# The share of Te replaced by S required for a chosen lattice parameter a in Cd4Te3Se (Amm2)

The problem is to find the share of Te replaced by S at which the lattice parameter a of Cd4Te3Se (Amm2) reaches 4.372 Å, within 0.020 Å. Calculations with Stillinger-Weber in LAMMPS are used to answer it. Calculations are available only at the following settings: 0, 33.3, 66.7 and 100 %.

We begin at 100 %, which yields 4.162 Å. The first run was placed at one end of the range of settings, and its result came out too low. Only settings on one side are left to try, so the search moves to 66.7 %, which gives 4.254 Å. From a linear estimate based on the last two runs, the target should be reached at about 24 %. The run at 33.3 %, the nearest possible setting, gives 4.380 Å. This agrees with the target within the tolerance, and the search concludes.